Among 11 crystals that contain tungsten, the one with a formation energy of -1.03 eV/atom, within 0.02 eV/atom, is sought. The formation energy is calculated for one candidate at a time with r2SCAN+D3(BJ) in VASP. For each candidate, the volume per atom has been obtained in earlier calculations. These values are collected in the table below.

| candidate | structure | volume per atom (Å³) |
|---|---|---|
| W2MoSe3S3 | Cm | 19.3 |
| WSeS | P-6m2 | 19.2 |
| VWMo2Se8 | Pm | 20.3 |
| NbW2MoS8 | Pmm2 | 18.2 |
| TaW3S8 | Pmm2 | 18.3 |
| TaWSn2S8 | Pmm2 | 21.3 |
| W2SeS3 | P2_1/m | 18.7 |
| WMoSe4 | Pm | 20.5 |
| TaW2MoS8 | P3m1 | 18.3 |
| WMo3S12 | P4 | 23.6 |
| NbWSe4 | P-6m2 | 21.3 |

Candidates were chosen with reference to earlier results for crystals that contain tungsten, which show that a larger volume per atom mostly goes with a higher formation energy.

A first calculation is performed for VWMo2Se8 and yields a formation energy of -0.62 eV/atom.

This result is too high, so a crystal with a smaller volume per atom is taken next: TaW3S8, with a volume per atom of 18.3 Å³. It gives -1.04 eV/atom.

This crystal is thus the one sought, and no further candidates were calculated. In total, two runs were made.